### Effect of share of La replaced by Y on the volume per atom of La2TaNbO8 (C2)

Calculations with r2SCAN, performed in VASP, are used to determine the share of La replaced by Y at which La2TaNbO8 (C2) attains a volume per atom of 12.7 Å³, within 0.1 Å³. No settings other than 0, 25, 50, 75 and 100 % are accessible to calculation.

The search begins at 100 %, where the result is 12.3 Å³. The value from the first run was too low, and that run already used an extreme setting. So the search can only go one way. 75 % comes next and gives 12.7 Å³. This satisfies the tolerance. In total the search comprised two runs.